For AlBPN (P3m1), the task is to find the pressure at which the band gap comes to 1.10 eV, give or take 0.01 eV. The runs were done with WC in Quantum ESPRESSO. One thing to be aware of is that the setting cannot be varied freely. Runs are possible at 0, 2, 4 and 8 GPa and at no other values.

The first run, at 4 GPa, gives 1.06 eV. Since the result falls short and one run says nothing about the direction, the next step is simply a test at 2 GPa. That gives 1.10 eV. This is close enough to the target of 1.10 eV, and the search ends after two runs.